The task is to find, among 11 crystals that contain sulfur, one with a band gap of 1.61 eV ± 0.07 eV. Candidates are calculated one by one with HSE06@PBE in GPAW. Before these calculations, all crystal structures had been relaxed with PBEsol. The mean atomic mass of each candidate is listed below. These values are already known.

| candidate | structure | mean atomic mass (u) |
|---|---|---|
| In2Sb2Te3S3 | Cm | 95.21 |
| K2PtS2 | Immm | 67.48 |
| Pb2TeS | C2/m | 143.51 |
| PtSnS4 | Imma | 73.67 |
| NbAg3TeS3 | R3m | 80.04 |
| Ag2S | Pn-3m | 82.60 |
| LiLaW2S8 | I-4 | 64.17 |
| Zn5CdTe5S | P3m1 | 92.45 |
| MgZn2SeS2 | Imm2 | 49.69 |
| La4Se3SO4 | Cm | 74.05 |
| Zn2Cd4Se3S3 | P3m1 | 76.12 |

The candidates are crystals that contain sulfur. In earlier results for such crystals, a higher mean atomic mass mostly went with a smaller band gap. This rule guides the search.

Zn5CdTe5S goes first and gives 1.04 eV.

The value is too low. So the next pick is La4Se3SO4, whose mean atomic mass is lower, at 74.05 u. It gives 1.41 eV.

A straight line through the last two results reaches the target at a mean atomic mass near 64.10 u. The closest candidate still left is LiLaW2S8 (64.17 u), which gives 1.81 eV.

Joining the last two results with a straight line gives a target mean atomic mass of about 69.11 u. Next is K2PtS2, the closest left at 67.48 u. It gives 2.36 eV.

The rule of thumb fails for K2PtS2, since the result moved away from the target. More than the mean atomic mass plays a role. The search goes on. A result above the target calls for a crystal with a higher mean atomic mass. The next candidate, PtSnS4 (73.67 u), gives 1.58 eV.

This crystal matches the target. The search ends after five runs.